We look for the strain along [100] under uniaxial stress that brings the minimum direct gap of AgNO2 (Imm2) to 3.603 eV, with a tolerance of 0.007 eV. Each run uses G0W0@PBE in VASP. Before these calculations, another method, r2SCAN+D3(BJ), relaxed the structures. You can run the calculation only at -1.2, 0, +1.2 and +2.4 %.

You start at 0 % and obtain 3.551 eV. This lies too low. To learn which way the value moves, a second run at -1.2 % follows, giving 3.498 eV.

A linear estimate from the last two runs points to about +1.2 %. You take the closest setting, +1.2 %, and get 3.600 eV. The value is within the tolerance, and the search ends after three runs.